The task: find the biaxial strain in the (0001) plane at which Ta2C (CdI2 type) has an in-plane stress of -10.52 GPa, within 1.00 GPa. We use PET-MAD-S 1.6 in UPET for each run. Only a fixed set of settings can be run: -2.4, -1.2, +1.2 and +2.4 %.

First run: at +2.4 %, we get 11.51 GPa. With the value too high, we look to what we know: more stretching needs more tensile stress. This points to -1.2 %, which gives -5.44 GPa.

Using a straight line through the last two runs, we expect the target near -2.3 %. The closest setting is -2.4 %, and it gives -11.13 GPa. The search ends here, after three runs, since this result meets the target within the tolerance.

Below is a list of every run just described, kept in the order they were carried out.

| strain (%) | in-plane stress (GPa) |
|---|---|
| 2.4 | 11.51 |
| -1.2 | -5.44 |
| -2.4 | -11.13 |